For HfGe2SnO8 (Cmm2), we want the biaxial strain in the (001) plane at which its minimum optical phonon frequency equals 93.6 cm⁻¹ within 1.0 cm⁻¹. Runs with PBEsol in VASP settle this. Only the settings 0, +0.75, +1.5 and +2.25 % were available for the calculations.

Our first run is at 0 %, and it comes out at 91.1 cm⁻¹. With the first run at an extreme setting and its value too low, every remaining setting lies on one side of it. Of these, we take +0.75 % next, and it gives 97.2 cm⁻¹. The search ends without a match. The target of 93.6 cm⁻¹ falls between the results for the neighbouring settings 0 % and +0.75 %, but both miss it by more than the tolerance. Of the two, 0 % comes closest with 91.1 cm⁻¹, and a straight line between them meets the target at about +0.31 %.